For LiH (rock salt), the share of Li replaced by Na giving a bulk modulus of 27.61 GPa within 0.70 GPa is located with PBEsol calculations in GPAW 26.7.0. Results can be obtained at 0, 25, 50, 75 and 100 % and at no intermediate or additional settings.

The first run, at 100 %, gives 24.80 GPa.

A result below the target was obtained at the very first setting, which lay at one end of the range. Only one direction was therefore left open, and 50 % was run next, giving 29.96 GPa.

The linear estimate based on the last two runs is 73 %. Taking the nearest available setting, 75 %, yields 27.13 GPa.

The target of 27.61 GPa is thus met within the tolerance, and the search is concluded after three runs.

The table below gives every run described above, in the sequence in which the runs were carried out.

```
share replaced (%),bulk modulus (GPa)
100,24.80
50,29.96
75,27.13
```